Which strain along [001] under uniaxial stress gives CsRbTeI6 (F-43m) a mean nearest-neighbour distance of 3.1779 Å, within 0.0004 Å, is determined here by calculations with PBEsol in GPAW. Runs could be performed at 0, +1.5, +3 and +4.5 % and at no other settings.

A first calculation at 0 % gives 3.1863 Å. With the first run placed at the extreme end of the range and its result too high, the search could only move in one direction. +1.5 % was therefore tried next, giving 3.1826 Å.

Drawing a straight line through the last two results puts the target near +3.4 %, so the next run is at +3 %, the closest setting available. It gives 3.1798 Å. A straight line through the last two runs reaches the target at about +4.0 %. The nearest available setting is +4.5 %, which gives 3.1777 Å. Since this is within the tolerance of the target value, the search was complete after four runs.